This search looked among 11 crystals of space group C2/m that contain tin for one with a mean nearest-neighbour distance of 2.846 Å, within 0.040 Å. Candidates were calculated one after another using r2SCAN in VASP.

The mean atomic mass was available for all candidates before the search and is shown in the following table.

```json
[
  {"candidate": "TiSn3Te2Se2S4", "mean atomic mass (u)": 78.78},
  {"candidate": "SnPb5Se3S3", "mean atomic mass (u)": 123.98},
  {"candidate": "CdCu2SnO4", "mean atomic mass (u)": 52.78},
  {"candidate": "Ge3SnTe4", "mean atomic mass (u)": 105.88},
  {"candidate": "SnPb5Se6", "mean atomic mass (u)": 135.71},
  {"candidate": "Hf3SnO8", "mean atomic mass (u)": 65.18},
  {"candidate": "Zn2GeSnO6", "mean atomic mass (u)": 41.81},
  {"candidate": "ZrTi2SnS8", "mean atomic mass (u)": 46.85},
  {"candidate": "BaAg2SnS4", "mean atomic mass (u)": 75.00},
  {"candidate": "Ge3SnS4", "mean atomic mass (u)": 58.10},
  {"candidate": "Ge3SnSe4", "mean atomic mass (u)": 81.56}
]
```

Candidates were chosen using a trend seen in earlier results for crystals of space group C2/m that contain tin, where a higher mean atomic mass mostly came with a larger mean nearest-neighbour distance.

The search started from BaAg2SnS4, which gave 2.682 Å. Being too low, this pointed to a crystal with a higher mean atomic mass. The choice was Ge3SnSe4, with 81.56 u, and it gave 2.751 Å. The value fell short of the target, so the search moved to a higher mean atomic mass, taking Ge3SnTe4 (105.88 u). It gave 2.976 Å. The search ended without a match. Based on the results obtained and the rule that guided the search, the wanted crystal was expected to have a mean atomic mass between 81.56 u and 105.88 u, but none of the untried candidates fell in that range. The closest result was that of Ge3SnSe4, at 2.751 Å.